At what biaxial strain in the (001) plane does the mean nearest-neighbour distance of Sr2TiSnO6 (I4/m) reach 2.0944 Å, within 0.0005 Å? To be settled by PBEsol calculations in VASP 6.6.1. Possible settings for the runs: -0.5, 0, +0.5 and +1 % only.

The first calculation, at 0 %, comes out at 2.0918 Å.

+1 % next, because the value is too low and stretching a crystal usually moves its atoms apart. Result: 2.0968 Å.

The last two runs, joined by a straight line, meet the target at roughly +0.52 %. Using +0.5 %, the nearest available, gives 2.0946 Å.

That meets the target of 2.0944 Å within tolerance. No further runs needed.